The task is to find the strain along [0001] under uniaxial stress at which Li4NiHg2Sn (R3m) has a density of 7.448 g/cm³, to within 0.005 g/cm³. The answer is sought through PET-OMat-S calculations in UPET 0.3.1. The settings open to calculation are restricted to -0.8, 0, +0.8 and +1.6 %.

The initial run is made at 0 % and gives 7.480 g/cm³. The search has so far produced a value that is too high. Because stretching a crystal usually lowers its density, it proceeds to +1.6 %, where the result is 7.410 g/cm³. Linear estimation from the last two runs suggests +0.73 %. Taking the nearest available setting, +0.8 %, one obtains 7.445 g/cm³. That result lies within the tolerance, and the search is complete.